Search among sheets that contain sulfur for a given ionisation energy

I want to find which of the 13 sheets that contain sulfur reaches an ionisation energy of 6.290 eV, within 0.050 eV. To answer this I calculate one candidate at a time with PW91 in GPAW 26.7.0. All structures used here had already been relaxed with PBEsol.

From earlier calculations I already have the band gap of every candidate. They are listed here.

```
candidate   band gap (eV)
ZrSeS               0.353
GaS                 2.560
BiSb3S6             0.731
Zr2Se3S             0.867
GaIn2S3             2.149
SnSO4               4.410
Hf4TeSe3S4          0.374
GeSnBi4S8           0.610
PbSO4               3.750
TaReSe2S2           1.264
InS                 1.931
WMoS4               1.806
Ti2Se3S             0.400
```

I picked the candidate using earlier results for sheets that contain sulfur, where the ionisation energy is mostly higher when the band gap is larger. I began with SnSO4. Its ionisation energy comes out as 7.749 eV. The value lies above the target, which points to a smaller band gap. The next candidate is TaReSe2S2, with 1.264 eV, and it yields 5.471 eV. The straight line through the last two results meets the target near a band gap of 2.395 eV, so I ran GaS, whose band gap of 2.560 eV is the closest left. It gives 6.317 eV. That matches the target of 6.290 eV, and the search ends after three runs.